# Matching a target formation energy among crystals of space group R-3m

Among 8 crystals of space group R-3m, which one reaches a formation energy of -1.530 eV/atom, within 0.090 eV/atom? Calculations with PBEsol in Quantum ESPRESSO 7.5 go through them one at a time.

From previous calculations, the mean nearest-neighbour distance of every candidate is known. The table lists them.

```
candidate,mean nearest-neighbour distance (Å)
Sn2TeSe,3.02
Ba2CaB2O6,1.73
In2AsP,2.76
GaIn3N4,2.25
Ir4SiGe,2.42
ScAuO2,2.05
Mn2ZnNi4Si,2.40
MgCuO2,2.10
```

For crystals of space group R-3m, earlier data suggest the mean nearest-neighbour distance and the formation energy mostly rise together: a larger mean nearest-neighbour distance usually means a higher formation energy. This steers the search. The first candidate is Ir4SiGe, with a formation energy of -0.227 eV/atom. That is too high, so a crystal with a smaller mean nearest-neighbour distance is next: ScAuO2, whose mean nearest-neighbour distance is 2.05 Å. It gives -2.271 eV/atom. A linear estimate from the last two results points to a mean nearest-neighbour distance of about 2.18 Å. The closest remaining candidate is GaIn3N4 (2.25 Å), which gives 0.091 eV/atom. A straight line through the last two results puts the target at a mean nearest-neighbour distance of about 2.11 Å. Of the crystals left, MgCuO2 comes nearest, at 2.10 Å, and gives -1.527 eV/atom. That is a match, which ends the search after four runs.